Search for the biaxial strain in the (0001) plane that gives Hg2SeS (P3m1) a target density

The biaxial strain in the (0001) plane is to be found at which Hg2SeS (P3m1) has a density of 7.24 g/cm³, within 0.02 g/cm³. Calculations are done with PBE in VASP. The available settings are limited to -2.4, -1.2, 0, +1.2 and +2.4 %.

At −1.2 %, the first result is 7.46 g/cm³.

The value so far is too high. Since stretching a crystal usually lowers its density, +1.2 % was run next. It gave 7.25 g/cm³.

This is close enough to the target. The search was completed in two runs.